Finding the pressure that gives TaNb2VO10 (Pm) a chosen lattice parameter a

We look for the pressure that gives TaNb2VO10 (Pm) a lattice parameter a of 3.77 Å, within 0.01 Å, using r2SCAN calculations in VASP 6.6.1. The available runs cover 0, 1.5, 3, 4.5 and 6 GPa and nothing in between.

The search opens at 1.5 GPa, where the result is 3.81 Å. So far the result is too high, and pressure usually shortens the lattice parameters. That points the search toward 4.5 GPa, where the value becomes 3.75 Å. A straight line through the last two runs reaches the target at about 3.5 GPa. The nearest available setting is 3 GPa, which gives 3.77 Å. With the target reached within the tolerance, no further runs are needed. In total the search took three runs.